Among 10 crystals of space group R3m that contain phosphorus, we want one whose minimum direct gap comes to 1.89 eV, within 0.08 eV. The calculations use HSE03 in VASP, one candidate at a time. Before these calculations, the crystal structures had been relaxed with a different method, r2SCAN. The table below lists the mean atomic mass of each candidate, which we already know.

| candidate | mean atomic mass (u) |
|---|---|
| In5As4P | 90.5 |
| AlInAsP | 61.9 |
| Al7As6P | 47.8 |
| Al5Sb2P3 | 47.1 |
| Al5As4P | 46.6 |
| Al4GaAsP4 | 37.6 |
| GaIn4AsP4 | 72.8 |
| AlGaIn2P4 | 56.3 |
| Ga5As4P | 67.9 |
| Al3In2As3P2 | 59.7 |

Here is a helpful pattern from earlier results: among crystals of space group R3m that contain phosphorus, the minimum direct gap mostly falls as the mean atomic mass rises. So we let the mean atomic mass guide our choice.

Our first candidate, Al7As6P, gives 2.65 eV.

Since the result is too high, the next candidate should have a higher mean atomic mass. We take AlInAsP (61.9 u) and get 1.87 eV.

This crystal meets the target of 1.89 eV, so no more candidates need to be checked. In total the search took two runs.